Tuning the volume per atom of SiGe2Pb (Pmm2) by strain along [100] under uniaxial stress

This section finds the strain along [100] under uniaxial stress at which the volume per atom of SiGe2Pb (Pmm2) comes to 27.41 Å³, within 0.03 Å³, using calculations with rev-vdW-DF2 in VASP 6.6.1. Calculations are available only at 0, +1.5, +3 and +4.5 %.

Starting at 0 %, the result is 27.21 Å³.

The value found up to this point is too low. Stretching a crystal usually gives it more volume, so the search moves to +3 %, where the result is 27.57 Å³.

By a linear estimate from the last two runs, the target lies at about +1.7 %. The closest setting that can be used is +1.5 %, and it gives 27.39 Å³.

That is close enough to the target of 27.41 Å³, and the search stops here.

Each of the runs described so far appears in the table below, in the order in which it was carried out.

```
strain (%)  volume per atom (Å³)
0                          27.21
3                          27.57
1.5                        27.39
```